## Finding a chosen transverse speed of sound in one of the crystals of three elements

Search over 10 crystals of three elements. Target transverse speed of sound: 4.3 km/s within 0.1 km/s. Each candidate is a separate rVV10 calculation in VASP 6.6.1. Already available for all candidates: the mean atomic mass.

<table>
<tr><th>candidate</th><th>mean atomic mass (u)</th></tr>
<tr><td>PbZrO3 (cubic perovskite)</td><td>69</td></tr>
<tr><td>BaTiO3 (cubic perovskite)</td><td>47</td></tr>
<tr><td>Ge4SeS3 (R3m)</td><td>58</td></tr>
<tr><td>GeSnSe2 (P4/mmm)</td><td>87</td></tr>
<tr><td>SnPbO3 (cubic perovskite)</td><td>75</td></tr>
<tr><td>PdSeS (P2_1/c)</td><td>72</td></tr>
<tr><td>HfPbO3 (cubic perovskite)</td><td>87</td></tr>
<tr><td>Mg3BN3 (P4/mmm)</td><td>18</td></tr>
<tr><td>GeSnS2 (P4/mmm)</td><td>64</td></tr>
<tr><td>GeSnTe2 (P4/mmm)</td><td>112</td></tr>
</table>

For crystals of three elements, earlier results link mean atomic mass and transverse speed of sound. A higher mean atomic mass mostly means a lower transverse speed of sound. The next candidate is chosen on that basis. GeSnTe2 is calculated first. It gives 2.3 km/s. The value is too low, so the search moves to a lower mean atomic mass. Ge4SeS3 has 58 u, and its result is 2.3 km/s. That is too low. Next comes a crystal with a lower mean atomic mass: Mg3BN3, at 18 u. It gives 4.5 km/s. The value is too high, so the search moves to a higher mean atomic mass. BaTiO3 has 47 u, and its result is 4.3 km/s. This is the crystal the search was for. The search ends.